At which thickness of a film with (100) faces does the surface energy of NbAs2 (C2/m) come to 1.655 J/m² within 0.002 J/m²? This was determined from a series of PBEsol calculations performed with Quantum ESPRESSO. Runs are available at 4.1, 8.1, 12.2 and 16.3 Å and at no other settings.

At 16.3 Å, the calculated value is 1.659 J/m². Since the first run was made at an extreme setting and the value obtained was too high, the remaining settings all lie on one side. Of these, 12.2 Å is the next, and it gives 1.654 J/m². This meets the target within the tolerance, and the search is therefore complete.